We want to find the strain along [100] under uniaxial stress at which Si5Ge6Sn (Pm) has a mean nearest-neighbour distance of 2.4366 Å, give or take 0.0006 Å. To do so, we run calculations with PBE in VASP. It helps to keep in mind that the calculations cover just -1.6, -0.8, 0, +0.8 and +1.6 %, and nothing beyond these settings.

The first run, at 0 %, gives 2.4341 Å. The value so far is too low. Since stretching a crystal usually moves its atoms apart, the next setting to try is +0.8 %, on the side this points to. It gives 2.4370 Å. With 2.4370 Å at +0.8 %, the 2.4366 Å target is met after two runs.